I searched 14 crystals of 5 elements for a band gap of 1.43 eV, with a tolerance of 0.10 eV, calculating one candidate at a time with LDA in CP2K.

I started from the mean atomic mass, which is known for all candidates:

| candidate | mean atomic mass (u) |
|---|---|
| Cd2Ag2AsPO8 (Amm2) | 48 |
| Mg2Zn2SiGeS8 (C2/m) | 38 |
| AlGaIn2AsN3 (Amm2) | 55 |
| MgAlGa3CdO8 (R3m) | 36 |
| ScTiInSiO7 (P1) | 32 |
| MgZn3Si2Ge2N8 (P1) | 33 |
| Zn3Al3Sb2AsSe3 (Cm) | 69 |
| CsRbAgBiBr6 (P4mm) | 101 |
| AlIn7Te2Se3S3 (P3m1) | 89 |
| Al3GaTeSeS2 (P1) | 53 |
| ZnCd2Hg3Te3S3 (Cm) | 114 |
| GaIn3Sb2AsP (Pm) | 95 |
| AlGa3In2AsP5 (P1) | 58 |
| ScAl6Ga3In2P12 (P1) | 42 |

I chose the next candidate using a trend from earlier results: for crystals of 5 elements, a higher mean atomic mass mostly means a smaller band gap. I started with ZnCd2Hg3Te3S3, which gives 0.00 eV. That is too low. The next candidate has a lower mean atomic mass. It is AlIn7Te2Se3S3, at 89 u, and it gives 0.00 eV. To bring the value up, AlGa3In2AsP5 is chosen for its lower mean atomic mass (58 u). Result: 1.25 eV. The value is too low, so AlGaIn2AsN3 is tried next for its lower mean atomic mass of 55 u. It gives 0.00 eV. That result for AlGaIn2AsN3 goes against the trend, so the mean atomic mass alone doesn't decide it. I continued from this point. To bring the value up, ScTiInSiO7 is chosen for its lower mean atomic mass (32 u). Result: 3.43 eV. This is too high, so a crystal with a higher mean atomic mass is next: Al3GaTeSeS2, with 53 u. It gives 1.52 eV. This crystal is the one I was searching for.